Target: a volume per atom of 10.71 Å³ for LaAlO3 (cubic perovskite), give or take 0.02 Å³. The setting to find is the biaxial strain in the (001) plane. Calculations are done with LDA in Quantum ESPRESSO 7.5. The available settings are -0.8, 0, +0.8 and +1.6 %. There are no runs at any other setting.

The first calculation, at 0 %, yields 10.50 Å³. The value so far is too low. Since stretching a crystal usually gives it more volume, the next setting to try is +0.8 %, on the side that this points to. It gives 10.61 Å³.

A straight line through the last two runs reaches the target at about +1.53 %. The nearest available setting is +1.6 %, which gives 10.72 Å³. That is close enough to 10.71 Å³, within the tolerance, so the search ends after three runs.